We want to find the strain along [111] under uniaxial stress at which MgS (zinc blende) has a mean nearest-neighbour distance of 2.4534 Å, to within 0.0005 Å. The calculations use r2SCAN in GPAW. Calculations can be done at -0.75, 0, +0.75 and +1.5 % and at no other settings.

A first run at 0 % comes out at 2.4520 Å. So far the result is too low. We know that stretching a crystal usually moves its atoms apart. That points us to +0.75 %, and this run gives 2.4535 Å. This is within tolerance: 2.4535 Å at +0.75 %, found in two runs.